Crystals that contain scandium screened for a wanted Young's modulus

Among 10 crystals that contain scandium, we looked for a Young's modulus of 142 GPa, within 10 GPa. The Young's modulus was computed with PET-OMAD-S in UPET for one candidate at a time. Earlier calculations provide the volume per atom for all candidates. The table lists them.

| candidate | structure | volume per atom (Å³) |
|---|---|---|
| ScGa3 | Cu3Au type | 16.55 |
| Sc7GaN8 | Cmmm | 10.94 |
| Lu2Mg3Sc | P-3m1 | 24.03 |
| ScAsO4 | I4_1/amd | 11.68 |
| ScAlO3 | R3c | 9.75 |
| Sc2Al2GaN5 | R3m | 12.13 |
| ScNbC2 | R-3m | 11.49 |
| Sc4CuRu3 | Im-3m | 15.97 |
| ScTaC2 | Fd-3m | 11.45 |
| ScAlGaBP4 | P1 | 18.74 |

Earlier results for crystals that contain scandium show that those with a larger volume per atom mostly have a lower Young's modulus. We used this to guide the choice. The first calculation, for ScTaC2, gives 401 GPa. The result exceeds the target. ScAlGaBP4, with its larger volume per atom of 18.74 Å³, gives 75 GPa. A linear estimate places the target near a volume per atom of 17.24 Å³. The closest remaining candidate is ScGa3, with 16.55 Å³, which gives 100 GPa. A straight line through the last two results puts the target at a volume per atom of about 12.87 Å³. Of the remaining candidates, Sc2Al2GaN5 comes nearest (12.13 Å³). It gives 177 GPa. To lower the result, we chose Sc4CuRu3, whose volume per atom is larger (15.97 Å³). This gives 140 GPa. This is the crystal that was sought.